At what strain along [010] under uniaxial stress does the density of TiPt3Si3Ge (Pm) come to 10.56 g/cm³, within 0.01 g/cm³? The runs below, done with PET-MAD-S 1.6 in UPET, answer this. I should say that runs are possible at -2, -1, 0, +1 and +2 % and at nothing in between.

At -2 %, the first calculation gave 10.60 g/cm³.

Up to now the value is too high. It is known that stretching a crystal usually lowers its density. Following that, the search moves on to -1 %, where the result is 10.56 g/cm³. That meets the target within the tolerance, so there was no need to go further. In all, the search used two runs.